At which pressure does the electron mean free path at 300 K of MgCu2 (cubic Laves) reach 19.79 nm, within 0.07 nm? This is answered by calculations with PBEsol in the unnamed code. The admissible settings are 0, 3, 6, 9 and 12 GPa, and no values between them are computed.

We begin at 0 GPa, which yields 19.31 nm. Since the first run sat at the end of the available range and fell short of the target, the remaining candidates all lie on one side. 6 GPa is taken next and yields 20.19 nm. From a linear estimate based on the last two runs, the target should be reached at roughly 3.3 GPa. The nearest available setting is 3 GPa, so the next run is made there. It gives 19.80 nm. This agrees with the target of 19.79 nm to within the tolerance, which ends the search after three runs.